Calculations with PBE in Quantum ESPRESSO are used to find the strain along [001] under uniaxial stress at which the volume per atom of Ba2TiSnO6 (Pmm2) equals 14.06 Å³ to within 0.01 Å³. Runs can only be made at the following settings: -1.6, -0.8, 0, +0.8 and +1.6 %.

The first run, at 0 %, gives 14.00 Å³. The result so far is too low, and stretching a crystal usually gives it more volume. On that basis the search continues with +1.6 %, which returns 14.13 Å³. A straight line through the two latest points meets the target near +0.74 %, so +0.8 % is chosen. Result: 14.06 Å³. That meets the target of 14.06 Å³ within the set tolerance, so no further runs are needed.